# Picking out one of the crystals that contain aluminium by its formation energy

The task: find, among 12 crystals that contain aluminium, a crystal whose formation energy is -0.305 eV/atom, within 0.040 eV/atom. Each candidate gets its own WC calculation in ABINIT 10.8.3.

We already know the mean nearest-neighbour distance of each candidate from previous calculations. The values are as follows.

| candidate | structure | mean nearest-neighbour distance (Å) |
|---|---|---|
| NbAl3 | I4/mmm | 2.707 |
| Al2Pt | antifluorite | 2.558 |
| AlGa2As2P | P3m1 | 2.407 |
| LiAlTe2 | P3m1 | 2.751 |
| MgAl | R-3m | 2.975 |
| GaAlP2 | P3m1 | 2.360 |
| Al3W | I4/mmm | 2.699 |
| AlBiO3 | cubic perovskite | 2.033 |
| LiHfAlPd | F-43m | 2.716 |
| NbAl | Cmmm | 2.805 |
| AlW | Cmmm | 2.685 |
| TaAl | Cmmm | 2.806 |

Earlier results on crystals that contain aluminium point to a trend: where the mean nearest-neighbour distance is larger, the formation energy is mostly higher. This trend guides the choice.

1. We start with LiHfAlPd, whose formation energy comes out at -0.618 eV/atom.
2. We need a higher value, so we choose TaAl, with a larger mean nearest-neighbour distance of 2.806 Å. Its result is -0.226 eV/atom.
3. We fit a straight line to the last two results and read off a mean nearest-neighbour distance of about 2.788 Å. Next is NbAl, whose mean nearest-neighbour distance of 2.805 Å is closest. It gives -0.295 eV/atom.

This is the crystal we are looking for, so the search stops here.